### The lattice parameter a of Se (C2/m) as a function of pressure

This exercise finds the pressure giving Se (C2/m) a lattice parameter a of 6.56 Å, within 0.01 Å. All runs are PBEsol calculations in VASP. The choice of settings is limited to 0, 1.5, 3, 4.5 and 6 GPa.

Starting at 1.5 GPa gives 6.62 Å. So far the result is too high. We know that pressure usually shortens the lattice parameters. This points to 4.5 GPa as the next setting, which gives 6.49 Å. The last two runs define a line that meets the target near 2.9 GPa. Running at 3 GPa, the nearest setting, gives 6.55 Å. The value is close enough to the target, so the search ends after three runs.

The table below lists all runs described above, in the order in which they were made.

```
pressure (GPa)  a (Å)
1.5              6.62
4.5              6.49
3                6.55
```